**A target ionisation energy among films that contain germanium**

The task is to find, among 13 films that contain germanium, one with an ionisation energy of 8.8 eV, give or take 0.2 eV. Each candidate is calculated in turn with HSE06 in VASP. A separate method, PBE, was used to relax the structures first. The band gap of every candidate is known from previous calculations. Here they are.

| candidate | crystal structure | film | band gap (eV) |
|---|---|---|---|
| SiGe3(11-20) | P3m1 | 6.0 Å, H-capped | 2.6 |
| GeO2(100) | rutile | 8.9 Å | 3.7 |
| Si3Ge(010) | P2_1/m | 3.9 Å, H-capped | 3.6 |
| SiGeO4(010) | P2_12_12 | 9.4 Å | 4.9 |
| Sc2GeTe3Se(100) | Imm2 | 14.5 Å | 1.2 |
| Si2Ge(100) | I-4m2 | 7.9 Å, H-capped | 1.9 |
| Ge5Se2O8(001) | – | 9 Å, Se at the surface | 2.3 |
| GeTe(11-20) | R3m | 4.2 Å | 1.0 |
| GeSe2(110) | I-42d | 12.8 Å | 2.4 |
| Si3GeSn2(11-20) | P3m1 | 6.3 Å, H-capped | 2.1 |
| SiGe4Sn(11-20) | P3m1 | 8.3 Å, H-capped | 1.5 |
| Si3Ge2Sn(100) | Imm2 | 8.1 Å, H-capped | 1.6 |
| Ge2TeS(010) | Cm | 16.1 Å | 1.3 |

For films that contain germanium, the band gap and the ionisation energy tend to rise together. Earlier results show that a larger band gap mostly means a higher ionisation energy. The search follows that hint.

We start with SiGe4Sn(11-20). The calculation gives 4.9 eV.

This is below the target. A candidate with a larger band gap should help, and SiGeO4(010) has one, at 4.9 eV. Its result is 8.7 eV.

That result is close enough to the target of 8.8 eV. The search ends with this crystal.